Which of 11 crystals with the cubic Laves structure has a density of 15.1 g/cm³, within 0.5 g/cm³? We calculate the density one candidate at a time with PBE in the unnamed plane-wave code. Known values of mean atomic mass for all candidates are given below.

| candidate | mean atomic mass (u) |
|---|---|
| BO2 | 14.27 |
| Au2Pd | 166.79 |
| NaIn2 | 84.21 |
| Ir2F | 134.48 |
| YTl2 | 165.89 |
| TiTa2 | 136.59 |
| ZnOs2 | 148.61 |
| TlO2 | 78.79 |
| Sr2Be | 61.42 |
| W2Cl | 134.38 |
| BaV2 | 79.74 |

Guided by earlier results, in which crystals with the cubic Laves structure with a higher mean atomic mass mostly show a higher density, the search proceeds accordingly.

1. W2Cl is tried first, with a density of 11.9 g/cm³.
2. This is too low, so a crystal with a higher mean atomic mass follows: Au2Pd (166.79 u), giving 15.0 g/cm³.

This crystal meets the target of 15.1 g/cm³, ending the search after two runs.